The question now is at which strain along [100] under uniaxial stress the volume per atom of NbW2CN2 (Amm2) reaches 10.25 Å³, to within 0.01 Å³. I answer it with MACE-MPA-0 calculations in MACE 0.3.16. Runs are possible at -3, -2, -1 and 0 %, and at no other settings.

I begin at -2 %, which gives 10.21 Å³. The value so far is too low. Since stretching a crystal usually gives it more volume, I move to -1 %, which gives 10.25 Å³. So the target is met at -1 %, with 10.25 Å³, after two runs.